Using PBE in VASP, we calculate the band gap of 11 crystals that contain lead one by one until a value of 1.527 eV, within 0.100 eV, is found. The following table lists the formation energy of the candidates, taken from earlier calculations.

| candidate | formation energy (eV/atom) |
|---|---|
| Ti2SnPbS6 (P4/mmm) | −0.71 |
| SnPb2C (P6_3mc) | 0.84 |
| YGaPbO4 (I4mm) | −2.12 |
| La2AgAu4Pb (R-3m) | −0.63 |
| BaPbSO6 (F-43m) | −1.08 |
| Ca2PbCl6 (P-3m1) | −1.97 |
| HfPb4O6 (R-3c) | −1.60 |
| MgPb2Br6 (P-3m1) | −1.07 |
| Li4PbSe2I2 (P4/mmm) | −1.03 |
| CsPbI2Cl (Pmmm) | −1.25 |
| Zr2Pb2I3N3 (Pmm2) | −0.36 |

For crystals that contain lead, earlier results indicate that the band gap is mostly smaller where the formation energy is higher. This trend guides the search.

The first candidate is Ti2SnPbS6, with a calculated band gap of 0.000 eV.

Since the result falls short of the target, the next candidate has a lower formation energy. This is HfPb4O6 (−1.60 eV/atom), which gives 1.573 eV.

HfPb4O6 gives 1.573 eV, which meets the target, and the search ends.